Matching the electron affinity of Ge (diamond) to a goal through the thickness of a hydrogen-capped film with (111) faces

We want to find the thickness of a hydrogen-capped film with (111) faces at which Ge (diamond) has an electron affinity of 3.920 eV, give or take 0.007 eV. To find it, we run r2SCAN calculations in GPAW 26.7.0. Before these calculations, all structures were relaxed with PBEsol. The available settings are limited to 6.6, 9.9, 13.1 and 16.4 Å.

At 16.4 Å, the first calculation yields 3.936 eV. The first run already used a setting at one end of the range, and its result came out too high. That leaves only the settings on one side, so the next run uses 9.9 Å, which gives 3.883 eV. Since the runs at 9.9 Å and 16.4 Å bracket the target, the next run is at 13.1 Å, in between. The result is 3.916 eV. That is within the tolerance, so the search ends here.